Finding the biaxial strain in the (0001) plane that gives Cs4TaBiCl12 (R-3m) a wanted band gap

The question is which biaxial strain in the (0001) plane gives Cs4TaBiCl12 (R-3m) a band gap of 1.172 eV, allowing a deviation of 0.004 eV. I answer it with VASP 6.6.1, at the PBE level. Only the settings -1, -0.5, 0, +0.5 and +1 % are open to calculation.

At -1 % the result is 1.088 eV. I began at an extreme setting, and the value came out too low. That leaves the settings on a single side, and of these I take 0 % next. The result is 1.131 eV.

From the last two runs, a straight line points to about +0.95 %. At +1 %, the nearest available setting, the result is 1.174 eV. With this value inside the tolerance, the search is complete after three runs.

I list all runs described above in the order in which I made them.

\begin{tabular}{lr}
\hline
strain (\%) & band gap (eV) \\
\hline
-1 & 1.088 \\
0 & 1.131 \\
1 & 1.174 \\
\hline
\end{tabular}